### Finding the pressure that gives GaBN2 (R3m) a target maximum zone-centre phonon frequency without LO shift

For GaBN2 (R3m), the pressure is varied until the maximum zone-centre phonon frequency without LO shift comes to 1103.3 cm⁻¹ within 4.0 cm⁻¹. Runs use VASP 6.6.1 with PBEsol. Each run must use one of the following settings: 0, 5, 10 and 20 GPa.

The search starts at 0 GPa with a result of 1067.4 cm⁻¹. The first run was made at an end of the range, and its value falls short of the target. This leaves settings on one side only, and 5 GPa, run next, gives 1087.0 cm⁻¹. Drawing a straight line through the last two runs puts the target at about 9.2 GPa. The run at 10 GPa, nearest to it, gives 1105.6 cm⁻¹. That is close enough to 1103.3 cm⁻¹, and no further runs are made.